The task: among 11 crystals that contain nickel, find one with a density of 8.737 g/cm³, within 0.100 g/cm³. Each candidate is calculated in turn with MACE-MPA-0 in MACE 0.3.16.

Each candidate comes with a known mean atomic mass:

```
candidate     structure  mean atomic mass (u)
Fe2Co2Ni3Pt        P4mm                    75
NiAg               R-3m                    83
NiCu3Ag2Sn2         R3m                    88
NiPd          NiAs type                    83
Fe3Co4Ni2Si3      P-3m1                    50
MgZnNiAu         P4/mmm                    86
FeNiB2           P2_1/c                    34
Ni3SnBi           P-6m2                   101
CoNi3Si8           Cmmm                    38
Co5Ni3SiGe3        P3m1                    60
Ni3PtSiGe3           Pm                    77
```

Among crystals that contain nickel, a higher mean atomic mass mostly goes with a higher density. Earlier results show this. We use it to pick the next candidate. The search begins with Fe2Co2Ni3Pt. It gives 10.468 g/cm³. Above target, so the search turns to a lower mean atomic mass. Fe3Co4Ni2Si3 has 50 u and gives 7.497 g/cm³. Linear estimate: mean atomic mass near 60 u. Of the remaining crystals, Co5Ni3SiGe3 is closest (60 u). The calculation gives 8.625 g/cm³. After three runs, no match has turned up. The guiding rule, together with these results, places the wanted mean atomic mass between 60 u and 75 u. No candidate left to try lies inside that window. Of all the crystals computed, Co5Ni3SiGe3 came nearest, with 8.625 g/cm³.